There are 9 crystals of space group I-4m2 to choose from. We want one whose band gap is 0.84 eV, within 0.20 eV, and we calculate one candidate at a time with HSEsol in VASP 6.6.1. The crystal structures were relaxed beforehand with PBE, a different method from the one used for these values.

We start from what is known. The following table lists the mean atomic mass of each candidate.

```
candidate	mean atomic mass (u)
Ga3As2P	65.00
In3SbAs2	102.68
HfTiSi2O8	34.21
HfTiO4	48.39
Li2TiPbO4	41.62
Si2Ge	42.93
SnBi2Te4	149.58
Zr2TiSnO8	39.75
HfSi2SnO8	40.11
```

A trend from earlier results guides the choice. Among crystals of space group I-4m2, those whose mean atomic mass is higher mostly have a band gap that is smaller.

Our first calculation is for SnBi2Te4. The band gap is 0.00 eV.

The value is below the target. We therefore choose In3SbAs2, which has a lower mean atomic mass of 102.68 u, and obtain 0.00 eV.

The result falls short of the target. So we look for a lower mean atomic mass and take Ga3As2P, with 65.00 u. Its result is 1.38 eV.

No crystal turned up this time. Taken together, the results and the search rule point to a mean atomic mass between 65.00 u and 102.68 u. Yet every candidate still untried lies outside that interval. So the search closes here, and the best result remains that of Ga3As2P, with 1.38 eV.